## Which biaxial strain in the (0001) plane brings Ga3InSe3S (P3m1) to the wanted minimum direct gap?

Our target is a minimum direct gap of 0.920 eV for Ga3InSe3S (P3m1), within 0.050 eV. We vary the biaxial strain in the (0001) plane and calculate each setting with HSE06@PBE in GPAW. Before these calculations, PBE+D3(BJ) relaxes all crystal structures. We restrict the search to -2, -1, 0, +1 and +2 %, since the setup allows runs at these settings only.

At 0 %, the first calculation yields 1.405 eV. We are above the target, but one result cannot show the direction. A second run at -2 % gives 1.897 eV. A linear estimate from the last two runs puts the target near +2.0 %. We run the nearest available setting, +2 %, and get 0.895 eV. This is within the tolerance, so the search ends.